### Looking through crystals that contain niobium for a target formation energy

To find, among 12 crystals that contain niobium, the one with a formation energy of -2.6474 eV/atom, within 0.1000 eV/atom, I calculated the candidates one by one using PBE in VASP 6.6.1. For every candidate the mean atomic mass was already available, as the table below shows.

| candidate | structure | mean atomic mass (u) |
|---|---|---|
| HfNb2N3 | P2/m | 67.72 |
| HfNbSiGeO8 | Cm | 41.68 |
| K3Ta2NbO9 | P-3m1 | 47.74 |
| Hf3Ti4NbSi8 | Pmm2 | 65.28 |
| TaNb4C5 | Amm2 | 61.26 |
| Nb10FeBi4Sb | I422 | 121.41 |
| Y2ScNbO7 | Cm | 38.88 |
| NbP | NiAs type | 61.94 |
| NbV6Fe6C8 | P6/m | 39.51 |
| NbAlPb2O6 | P4/mmm | 63.03 |
| Li2MgNb2O7 | I4/mmm | 28.00 |
| LiNbZnO4 | P4_322 | 32.75 |

Since earlier results for crystals that contain niobium show that a higher mean atomic mass mostly comes with a higher formation energy, I let this guide the choice. My first choice was HfNb2N3, and its formation energy turned out to be -1.2612 eV/atom. That is too high, so next I took a crystal with a lower mean atomic mass: Y2ScNbO7, whose mean atomic mass is 38.88 u. It gave -3.3371 eV/atom. The last two results, joined by a straight line, point to a mean atomic mass of about 48.46 u. Among the remaining crystals K3Ta2NbO9 is closest, with 47.74 u, and it gave -2.6323 eV/atom. This is therefore the crystal the search was meant to find, reached after three runs.